The task is to find, among 11 crystals of space group P2/m that contain sulfur, a crystal whose formation energy is -0.547 eV/atom to within 0.080 eV/atom. The formation energy is computed with PBEsol in VASP, one crystal after another. The table lists the mean atomic mass of the candidates, which is known in advance.

| candidate | mean atomic mass (u) |
|---|---|
| La4S3O3 | 70 |
| FeRuS4 | 48 |
| Pb3SeS2 | 127 |
| CdGeSn4Se3S3 | 83 |
| Mg6SO5 | 21 |
| Nb2S5 | 49 |
| KYSO | 44 |
| TaNb3S8 | 60 |
| Ti2NbVS8 | 41 |
| ScInSeS2 | 61 |
| Li2ZrNiS4 | 37 |

For crystals of space group P2/m that contain sulfur, earlier results suggest a simple rule: a higher mean atomic mass usually means a higher formation energy. We let this rule steer the search.

Starting with Li2ZrNiS4, we find a formation energy of -1.156 eV/atom. As the value falls short of the target, the next candidate is chosen with a higher mean atomic mass. This is TaNb3S8 (60 u), which yields -0.961 eV/atom. With the value too low, the next choice is La4S3O3, which has a higher mean atomic mass of 70 u and gives -2.680 eV/atom. The result for La4S3O3 moved away from the target, against the rule of thumb. So the mean atomic mass is not all that counts, and we continue the search. As the value falls short of the target, the next candidate is chosen with a higher mean atomic mass. This is Pb3SeS2 (127 u), which yields -0.541 eV/atom. That makes it the crystal we set out to find.